Here we search for one setting. What biaxial strain in the (0001) plane brings the minimum direct gap of MoTeSe (P-6m2) to 1.97 eV? We accept any result within 0.03 eV. The runs use GPAW with PBE0@PBE. A note on structures. These were relaxed with PBE+D3(BJ) before the calculations here. The available settings are -1, 0, +1 and +2 %. No values in between can be computed here.

We start at 0 %. The result is 1.90 eV.
That is too low. One run does not tell us which way to go. So we make a second run, at +1 %. It gives 1.79 eV.
A linear estimate from the last two runs puts the target near -0.6 %. We take the closest setting we have, -1 %. The result is 2.03 eV.
None of the settings gives a result within the tolerance. The target of 1.97 eV is bracketed by the neighbours -1 % and 0 %. Of these, -1 % comes closest, with 2.03 eV. If we join the two results by a straight line, the target sits at about -0.5 %.